Tuning the minimum direct gap of LiC (Immm) through the biaxial strain in the (100) plane

To find the biaxial strain in the (100) plane at which LiC (Immm) attains a minimum direct gap of 3.650 eV, within 0.005 eV, we performed a series of PBE calculations with VASP. Since runs are possible only at -2.25, -1.5, -0.75 and 0 %, the answer is restricted to these values.

The search started from 0 %, which gives a value of 3.558 eV. The opening run used an extreme setting and fell short of the target. This left settings on only one side to test, so −1.5 % was tried next and yielded 3.628 eV. From a linear estimate through the previous two runs, the target should lie at about −1.97 %. The closest setting that can be used is −2.25 %, and it gives 3.652 eV. This is close enough to the target of 3.650 eV to fall within the tolerance, which ended the search.